## Strain along [100] under uniaxial stress as a control on the volume per atom of Sr3Ir2O7 (Ccce)

We ask at which strain along [100] under uniaxial stress the volume per atom of Sr3Ir2O7 (Ccce) reaches 13.726 Å³, within 0.008 Å³, and answer this with SevenNet-l3i5 calculations in SevenNet. Calculations are available only at the following settings: -2, -1, 0, +1 and +2 %.

We begin at 0 %, where the calculation yields 13.685 Å³. The current value is too low, and the physics offers a clear guide here: stretching a crystal usually gives it more volume. Following this, the search turns to +2 %, where the value is 13.768 Å³. Fitting a straight line to the last two results gives an estimate of about +1.0 %. The nearest available choice is +1 %, where the calculation returns 13.727 Å³. With the result now inside the tolerance, the search ends. It required three runs in all.

The runs discussed so far are gathered below, arranged in the sequence in which they were performed.

| strain (%) | volume per atom (Å³) |
|---|---|
| 0 | 13.685 |
| 2 | 13.768 |
| 1 | 13.727 |